Finding the strain along [100] under uniaxial stress that gives Zn3Pt3Sn2 (Pmm2) a set transverse strain

The question is which strain along [100] under uniaxial stress brings the transverse strain of Zn3Pt3Sn2 (Pmm2) to 0.9 %, within 0.1 %. Each run uses r2SCAN in VASP. Available settings for runs: -2, -1, +1 and +2 %, and none in between.

At -1 %, the result is 0.4 %.

It is known that a crystal that is stretched in one direction usually shrinks across it. With the current value too low, the next setting is -2 %, giving 0.9 %. That meets the target of 0.9 % within tolerance. The search stops here, after two runs.